### Looking through crystals that contain cadmium for the right band gap

Here is how I searched 10 crystals that contain cadmium for a band gap of 0.255 eV, to within 0.040 eV. Each candidate was calculated separately with PBEsol in VASP. For each candidate, the formation energy is known from calculations done before:

| candidate | structure | formation energy (eV/atom) |
|---|---|---|
| In2Cd3Pt3 | Pmm2 | -0.1937 |
| Cd5Se2S3 | Cm | -0.5917 |
| MnCdGeO4 | Imma | -1.4034 |
| Cd2Sn2TeSe2S | Pmm2 | -0.3881 |
| Mg3Cd2O5 | I-4m2 | -1.9989 |
| Ga2CdSe4 | P-42m | -0.5666 |
| Cd2Co3O5 | I-4m2 | -0.7863 |
| MnZnCdSe3 | Imm2 | -0.4735 |
| SrCd2Ge2 | I4/mmm | -0.3382 |
| Ba2CdHgO4 | Pmn2_1 | -1.7049 |

I chose with one rule in mind: for crystals that contain cadmium, earlier results show the formation energy and the band gap mostly move in opposite directions, so a higher formation energy points to a smaller band gap. For Mg3Cd2O5, my first calculation, I got 0.886 eV. Too high. Next I took Cd2Co3O5, whose formation energy is higher (-0.7863 eV/atom), and got 0.000 eV. As the last result was too low, the search moved to a lower formation energy and took MnCdGeO4 (-1.4034 eV/atom), giving 0.273 eV. That makes this the crystal I was after, matching 0.255 eV closely enough.